Which of these 8 crystals that contain scandium reaches an effective hole mass of 2.0 mₑ, to within 0.1 mₑ? Candidates were calculated one by one, PBEsol in VASP 6.6.1. Geometries come from an earlier relaxation with PBE.

The table lists the band gap for each candidate, from previous calculations.

```
candidate,structure,band gap (eV)
Y2Sc3AlN6,C2,0.420
ScAlIn4N6,Cm,0.663
Y2ScInN4,R3m,0.800
ScNbO4,Cmmm,2.031
ScAl2InN4,R3m,1.497
Sc4InN5,C2/m,0.681
ScAlP2,R3m,1.457
YSc4InN6,C2,0.668
```

In crystals that contain scandium, the band gap and effective hole mass have mostly moved together in earlier results: a larger band gap, a larger effective hole mass. That is used to pick the next candidate. The first run, for Y2ScInN4, gives 0.4 mₑ. Too low, so next a crystal with a larger band gap: ScAl2InN4 (1.497 eV), which gives 0.7 mₑ. Too low. Moving to a larger band gap, I ran ScNbO4 (band gap 2.031 eV) and got 2.2 mₑ. Result after three runs: no hit. Based on the values so far and the search rule, the crystal being sought should have a band gap between 1.497 eV and 2.031 eV, but none of the untried candidates falls in that range. Closest was ScNbO4 at 2.2 mₑ.